# Finding the biaxial strain in the (0001) plane that gives Al2AsP (P3m1) a chosen volume per atom

Here the volume per atom of Al2AsP (P3m1) should come out at 21.6 Å³, within 0.1 Å³. The unknown is the biaxial strain in the (0001) plane. We search for it with LDA runs in GPAW. The available settings are 0, +1.2, +2.4 and +3.6 %. No others can be run.

To begin, we take +3.6 %. This yields 22.4 Å³. So far the value is too high. Since stretching a crystal usually gives it more volume, the search moves to +2.4 %. The result is 22.0 Å³.

A straight line through the last two runs reaches the target at about +1.2 %. The nearest setting available is +1.2 %. It gives 21.6 Å³. This is within the tolerance, so the search ends.

All of these runs are collected in the following table. They appear in the order they were carried out.

```
strain (%)  volume per atom (Å³)
3.6                         22.4
2.4                         22.0
1.2                         21.6
```